Searching films that contain bismuth for a chosen density of states near the Fermi level

Which of 10 films that contain bismuth gives a density of states near the Fermi level of 0.59 states/eV per atom? We accept results within 0.02 states/eV per atom. Calculations use r2SCAN in the unnamed code, one candidate at a time.

The mean nearest-neighbour distance of every candidate is already known from earlier calculations. Here they are.

| candidate | crystal structure | film | mean nearest-neighbour distance (Å) |
|---|---|---|---|
| CuBi(11-20) | NiAs type | 8.8 Å | 2.631 |
| Sr2SnBiP2(110) | P4mm | 9.4 Å | 2.682 |
| In2Bi2TeS3(100) | – | 12 Å, Te at the surface | 2.663 |
| Ti10Ta5Bi3P2(110) | – | 12 Å, P at the surface | 2.769 |
| La2BiTe(110) | I4_1/amd | 9.2 Å | 3.211 |
| ThBiSe(100) | P4/nmm | 10.8 Å | 3.043 |
| GaBi(110) | zinc blende | 6.7 Å | 2.746 |
| SnBi2(11-20) | – | 14 Å, Sn at the surface | 3.014 |
| Ba2FeBiO6(110) | Fm-3m | 11.7 Å | 2.061 |
| AgPtBi2(10-10) | P-3m1 | 11.5 Å | 2.801 |

We pick candidates using earlier results for films that contain bismuth. In that group, mean nearest-neighbour distances and densities of states near the Fermi level mostly rise together.

1. The search begins with SnBi2(11-20), which gives 0.44 states/eV per atom.
2. This is too low. So we pick a crystal with a larger mean nearest-neighbour distance: La2BiTe(110), at 3.211 Å. It gives 0.60 states/eV per atom.

This crystal matches the target within the tolerance. The search is done.